### Setting the minimum direct gap of ZnCdSeS (P3m1) by adjusting the biaxial strain in the (0001) plane

The minimum direct gap of ZnCdSeS (P3m1) depends on the biaxial strain in the (0001) plane, and the task is to find the setting at which it equals 1.98 eV within 0.01 eV. All calculations use mBJ in VASP. All structures entering these calculations had previously been relaxed with PBE. The calculations are possible at the settings -1, 0, +1 and +2 % and at no others.

Starting at 0 %, the calculation returns 2.03 eV.

Because the result is too high and a single run cannot reveal the direction to take, a further calculation follows at +2 %. It gives 2.12 eV.

A linear estimate from the last two points puts the target at roughly -1.1 %. The next run is therefore made at -1 %, the nearest available setting, and gives 1.98 eV.

With this result the target of 1.98 eV is met within the tolerance, and the search ends.

The runs discussed so far are summarised in the table below, which keeps the order in which they were performed.

```
strain (%)	minimum direct gap (eV)
0	2.03
2	2.12
-1	1.98
```